Screening crystals of three elements for a target effective electron mass

This search covers 11 crystals of three elements and targets an effective electron mass of 1.889 mₑ within 0.020 mₑ. The effective electron mass is calculated for each candidate in turn, with PBE in CP2K. Before the calculations, the structures were relaxed using PBEsol.

The table below lists the band gap for every candidate, taken from earlier calculations.

| candidate | structure | band gap (eV) |
|---|---|---|
| Cd5Te4Se | R3m | 0.4 |
| Al2AsP | F-43m | 1.5 |
| BaBrF | P4/nmm | 5.4 |
| Sc2GaN3 | I4/mmm | 0.4 |
| Ca4As2O | I4/mmm | 1.2 |
| BaHfN2 | R3m | 1.7 |
| CaZn2As2 | P-3m1 | 0.5 |
| K4TeO5 | P-1 | 1.8 |
| PbS2O5 | P2_1/c | 3.6 |
| Mg3Zn2O5 | R-3m | 2.8 |
| HfPbO3 | P4mm | 2.2 |

For crystals of three elements, earlier results suggest that the effective electron mass is mostly larger where the band gap is larger, and the search follows this trend.

The first candidate is Ca4As2O, with an effective electron mass of 0.250 mₑ.

Since the value falls short, we try PbS2O5, whose band gap is larger at 3.6 eV. It gives 1.886 mₑ.

This is the crystal we were after, which completes the search.